To answer at which share of As replaced by P the mean nearest-neighbour distance of CaCdAsCl (P-6m2) reaches 2.679 Å within 0.001 Å, runs with PBE in VASP are carried out. Only the settings 0, 25, 50, 75 and 100 % were available for the runs.

Starting at 0 %, the calculation gives 2.725 Å. A value that is too high at an end of the range leaves just one direction to go. So the search moves to 50 %. This run gives 2.682 Å. The last step went the right way but not far enough, so the next run is at 75 %, further on. It gives 2.679 Å. This is within the tolerance, so the search ends here.